Among 9 films with (11-20) faces, the one with an ionisation energy of 4.853 eV, within 0.050 eV, was sought. The ionisation energy was calculated for one candidate at a time with r2SCAN+SOC in the unnamed plane-wave code. The structures used had been relaxed beforehand with PBEsol.

Earlier calculations have provided the band gap for each candidate. These values are given below.

```
candidate	crystal structure	film	band gap (eV)
TaPC2(11-20)	R3m	6.1 Å	0.2
InBP2(11-20)	R3m	9.1 Å	0.4
GePb2C(11-20)	R3m	4.0 Å	0.5
ZnSnSbAs(11-20)	R3m	4.3 Å	0.8
GaInTe2(11-20)	R-3m	4.2 Å	0.6
ZnSiSb2(11-20)	R3m	4.3 Å	0.8
InCuO2(11-20)	P3m1	3.4 Å	1.0
Ga2SbAs(11-20)	R3m	10.4 Å	0.7
ZrSiC2(11-20)	P3m1	6.6 Å	0.3
```

Among films with (11-20) faces, a larger band gap has been found in earlier results to go mostly with a higher ionisation energy, and the choice of candidates was guided accordingly.

The first candidate is GePb2C(11-20), whose ionisation energy was calculated as 4.529 eV. A crystal with a larger band gap was needed after this low value, and Ga2SbAs(11-20), at 0.7 eV, was calculated, giving 4.825 eV. The result matches the target of 4.853 eV, and the search among the crystals was ended.